At which share of Pt replaced by Ni does PtAs2 (Pa-3) reach a density of states near the Fermi level of 0.144 states/eV per atom, within 0.007 states/eV per atom? We settle this with PBEsol calculations done in CP2K 2026.2. Before these calculations, the structures had already been relaxed with r2SCAN. The available settings are 25, 50, 75 and 100 %, and any answer must come from this list.

A first run at 50 % yields 0.203 states/eV per atom. Too high, and with one run we do not know in which direction to change the setting. The second run, at 100 %, gives 0.277 states/eV per atom. A linear estimate from the two most recent runs gives about 10 %. The nearest available setting is 25 %, which yields 0.147 states/eV per atom. The value is within the tolerance, and we stopped the search at this point, after three runs in total.